The question is which biaxial strain in the (0001) plane brings the volume per atom of MnCoGe (P6_3/mmc) to 11.408 Å³, within 0.040 Å³. Each run uses PBEsol in VASP. The search is limited to runs at -2, -1, 0, +1 and +2 %.

Starting at 0 % gives 11.730 Å³. The value so far is too high. Since stretching a crystal usually gives it more volume, the next run uses -2 %, which gives 11.386 Å³. This is within tolerance of the target, 11.408 Å³, and the search ends after two runs.